Target formation energy: a search through crystals of space group Immm

Among 9 crystals of space group Immm, one with a formation energy of -1.784 eV/atom is sought. The tolerance is 0.060 eV/atom. Calculations use r2SCAN in VASP and cover one candidate per run. The following table gives the mean nearest-neighbour distance of the candidates. These values come from earlier calculations.

```
candidate	mean nearest-neighbour distance (Å)
ScTi2N3	2.14
ZrTi4N5	2.13
Sr3As2	3.11
HgPb2Te3	3.15
HgPb2Se3	2.94
TiVSi2	2.53
MgScB4	2.02
Hf3SiO8	1.91
IrW3O8	1.98
```

Earlier results cover crystals of space group Immm. Within this group, the formation energy is mostly higher when the mean nearest-neighbour distance is larger. This trend guides the next choice. The search starts with HgPb2Te3. The calculated formation energy is -0.320 eV/atom. Too high. The next pick is TiVSi2, whose mean nearest-neighbour distance is smaller, at 2.53 Å. It gives -0.417 eV/atom. The value lies above the target. So the next candidate should have a smaller mean nearest-neighbour distance. IrW3O8 is chosen, at 1.98 Å. Its result is -1.745 eV/atom. The tolerance is met. This crystal is the result of the search.